Finding the share of Sn replaced by Ge that gives SiSn (rock salt) the wanted transverse speed of sound

For SiSn (rock salt), I'm looking for the share of Sn replaced by Ge that gives a transverse speed of sound of 2.749 km/s ± 0.040 km/s, using PET-OMAD-S in UPET. Calculations were possible at 25, 50, 75 and 100 %, and at no other settings.

Starting at 50 % gives 2.470 km/s. Below target. To see which way to go, the next run is at 75 %, with 2.637 km/s. A straight line through the last two runs reaches the target at about 92 %. The nearest available setting is 100 %, which gives 2.838 km/s. No setting hits the target. 75 % and 100 % are neighbours and their results bracket 2.749 km/s, yet both fall outside the tolerance. Best of the two is 100 % at 2.838 km/s. Interpolating linearly, the target would be reached near 89 %.